This entry documents a search for the strain along [001] under uniaxial stress at which NiSe (P4_2/mmc) attains a maximum zone-centre phonon frequency without LO shift of 310.28 cm⁻¹ (tolerance 0.80 cm⁻¹), using PET-OMat-S in UPET 0.3.1. The search is restricted to the computed settings, namely -3, -1.5, 0, +1.5 and +3 %.

Starting at 0 %, the value obtained is 303.51 cm⁻¹. The value is lower than required. A second run, at +1.5 %, is needed to see which way it changes, and it gives 299.00 cm⁻¹.

As the previous step increased the distance from the target, the next run is at -3 %, on the opposite side. It yields 309.88 cm⁻¹. This is within the tolerance, and the search ends here.